I searched 11 crystals of space group Imm2 for a maximum zone-centre phonon frequency without LO shift of 273 cm⁻¹, allowing 20 cm⁻¹. The calculations were made with PET-MAD-S 1.6 in UPET, one candidate after another.

The following table gives the bulk modulus of the candidates, taken from earlier calculations.

```
candidate    bulk modulus (GPa)
ZnCd4Te5                   39.3
In2BSb2As                  56.3
Cd2HgSeS2                  54.6
GaInBSb3                   57.8
Zn2BeSeS2                  75.0
Si3GeSn2                   64.2
TiNb3N4                   255.5
AlGa2Sb2As                 55.3
TaNbCN                    258.9
AlGaTlP3                   72.9
Al2Ga3As3N2                95.6
```

Among crystals of space group Imm2, a higher bulk modulus has mostly gone together with a higher maximum zone-centre phonon frequency without LO shift in earlier results, and this guided the search. The first candidate was TiNb3N4, for which the maximum zone-centre phonon frequency without LO shift came out as 648 cm⁻¹. Since this exceeds the target, I turned to a crystal with a lower bulk modulus, namely Zn2BeSeS2 (75.0 GPa), and obtained 548 cm⁻¹. That is too high, so I took a crystal with a lower bulk modulus next: ZnCd4Te5, with a bulk modulus of 39.3 GPa. It gave 173 cm⁻¹. A linear estimate from the last two results gives a bulk modulus of about 48.8 GPa. The closest remaining candidate is Cd2HgSeS2, with 54.6 GPa, which gave 274 cm⁻¹. This crystal is therefore the one sought, found after four runs.